The search covers 11 bismuth-doped crystals. Goal: a change in volume per atom of 0.8 %, within 0.2 %. Each candidate is run separately with PBE in VASP.

Known from earlier calculations, the distance to the site's neighbours values of the candidates are as follows.

| candidate | crystal structure | defect | mean distance to neighbours (Å) |
|---|---|---|---|
| BaMgSe2 | R-3m | Bi-doped, cell of 28 atoms | 3.037 |
| NiO | rock salt | Bi-doped, cell of 32 atoms | 2.317 |
| MgAgSb | P4/nmm | Bi-doped, cell of 24 atoms | 3.116 |
| Ir3WO8 | Immm | Bi-doped, cell of 24 atoms | 2.241 |
| CdHgTeS | P2 | Bi-doped, cell of 24 atoms | 2.967 |
| VO2 | P4_2/mnm | Bi-doped, cell of 24 atoms | 2.257 |
| ZrHf2TiSi4 | Pm | Bi-doped, cell of 32 atoms | 2.845 |
| HgWTeO6 | P-42_1m | Bi-doped, cell of 36 atoms | 2.321 |
| NiSb2 | Pnnm | Bi-doped, cell of 24 atoms | 2.751 |
| Mg3Zn5O8 | Imm2 | Bi-doped, cell of 32 atoms | 2.264 |
| Si2N2O | Cmc2_1 | Bi-doped, cell of 30 atoms | 2.168 |

For bismuth-doped crystals, a larger distance to the site's neighbours has mostly come with a smaller change in volume per atom in earlier results, and the choice uses this.

Starting with Bi-doped ZrHf2TiSi4 gives 2.9 %.

Above target, so Bi-doped MgAgSb is chosen for its larger distance to the site's neighbours of 3.116 Å. It yields 0.8 %.

This is the crystal that was looked for.